Among 11 crystals that contain tantalum, which has a density of states near the Fermi level of 0.22 states/eV per atom, within 0.01 states/eV per atom? To find out, we calculated the density of states near the Fermi level of one candidate at a time with r2SCAN in VASP 6.6.1. The geometries entering these calculations come from a prior relaxation with PBEsol. Before the search, the mean atomic mass of each candidate was already available. It is listed below.

| candidate | structure | mean atomic mass (u) |
|---|---|---|
| Ta2W3 | Fmmm | 182.7 |
| Ta2AlIr | Pmmm | 145.3 |
| TaVS5 | Pm | 56.0 |
| TaMoCN | R3m | 75.7 |
| NaLaTa2O6 | P4/mmm | 62.0 |
| HfTaVC3 | P3m1 | 74.4 |
| Ta2NbPN2 | Pm | 85.6 |
| TaNbRu2 | P2/m | 119.0 |
| TaMoC2 | P4/mmm | 75.2 |
| TaAlCoRu | Pmmm | 92.0 |
| Ta3Nb3Si2 | R32 | 109.7 |

In earlier results for crystals that contain tantalum, the mean atomic mass and the density of states near the Fermi level mostly rise together, so that a higher mean atomic mass goes with a higher density of states near the Fermi level. We use this to pick candidates. For the first candidate, Ta2W3, the calculation yields a density of states near the Fermi level of 0.56 states/eV per atom. The value lies above the target. A crystal with a lower mean atomic mass is therefore next: Ta2AlIr, whose mean atomic mass is 145.3 u. It gives 0.58 states/eV per atom. For Ta2AlIr, the value moved away from the target instead of toward it. Clearly the mean atomic mass is not the only factor, but the search goes on. Since the result is too high, we moved to a lower mean atomic mass and calculated Ta2NbPN2 (85.6 u), obtaining 0.22 states/eV per atom. This crystal satisfies the target of 0.22 states/eV per atom, which ends the search.